At which share of Ga replaced by Al does the band gap of GaAs (zinc blende) come to 0.18 eV, within 0.07 eV? We answer this with calculations using PBE in VASP 6.6.1. The settings available for the runs were 0, 25, 50, 75 and 100 %, and no others.

We start at 100 %, which gives 1.50 eV. Because the starting setting was already at the edge of the range, a result that is too high leaves the search with only one direction to move in. Trying 50 % next gives 0.85 eV.

We are closer, but not there yet, so we continue in the same direction to 0 %, which gives 0.16 eV. With this result inside the tolerance, we can stop the search. From interpolation between the runs, exactly 0.18 eV corresponds to roughly 1.4 %.